Choice of a crystal with a prescribed mean nearest-neighbour distance from crystals of space group Cm that contain oxygen

To find which of 11 crystals of space group Cm that contain oxygen has a mean nearest-neighbour distance of 2.1280 Å within 0.0200 Å, I calculated the candidates one by one using CP2K at the PBE level.

The candidates and their known mean atomic masses are as follows.

| candidate | mean atomic mass (u) |
|---|---|
| MnZnO2 | 38.1 |
| Sc2AlGaO6 | 28.3 |
| Nb2B2SO7 | 29.3 |
| Ca2Ir2SO5 | 57.7 |
| LuGa3O6 | 48.0 |
| AlIn3O6 | 46.7 |
| Hf2TiVO8 | 48.6 |
| La3LuO6 | 68.8 |
| CdSn5O6 | 66.8 |
| Bi3SbAsClO4 | 92.3 |
| CaHf2ZnO4F4 | 50.2 |

In earlier results for crystals of space group Cm that contain oxygen, those with a higher mean atomic mass mostly had a larger mean nearest-neighbour distance. I relied on this when choosing the next candidate.

I began with LuGa3O6, which gave 1.9072 Å. As the result was below the target, the next candidate needed a higher mean atomic mass. CdSn5O6, with 66.8 u, gave 2.2440 Å. I estimated the required mean atomic mass at about 60.3 u with a straight line through the last two points. Ca2Ir2SO5, at 57.7 u, was the closest match left and gave 2.1371 Å. Its value matches the target of 2.1280 Å within the tolerance, so this is the crystal I was looking for.